Target for HfTaSe3S (single layer): film height of 3.207 Å, tolerance 0.005 Å. The setting varied is biaxial strain in its plane. Calculations use PET-MAD-S 1.6 in UPET 0.3.1. Only -1.6, -0.8, 0, +0.8 and +1.6 % are open for calculation.

At +1.6 % the result is 3.136 Å. Run one sat at the edge of the available settings and came out too low. With one side left to search, +0.8 % is next. Result: 3.159 Å. Drawing a line through the last two results gives about -0.87 %. At -0.8 % the result is 3.206 Å. This result is close enough to 3.207 Å, and the search ends.